Calculations with PBE in CP2K 2026.2 are used to find the share of Al replaced by Ga that gives Al3SbAs2 (Imm2) a density of 4.19 g/cm³, with a tolerance of 0.09 g/cm³. Runs are available at 0, 16.7, 50, 83.3 and 100 % and at no intermediate or further settings.

A first run at 0 % results in 3.79 g/cm³. The first run used a setting at one end of the available range, and the result was too low. Only settings on one side are therefore left, and 50 % was run next. It gave 4.46 g/cm³.

From the last two runs, a linear estimate gives roughly 30 %. The next run is therefore at 16.7 %, the nearest possible setting, and gives 4.02 g/cm³. The target of 4.19 g/cm³ lies between the results for 16.7 % and 50 %, which are neighbouring settings, but neither result is within the tolerance. The closest is 16.7 %, with 4.02 g/cm³. A straight line between the two results reaches the target at about 30 %.

The runs described above are listed in the following table in order of execution.

<table>
<tr><th>share replaced (%)</th><th>density (g/cm³)</th></tr>
<tr><td>0</td><td>3.79</td></tr>
<tr><td>50</td><td>4.46</td></tr>
<tr><td>16.7</td><td>4.02</td></tr>
</table>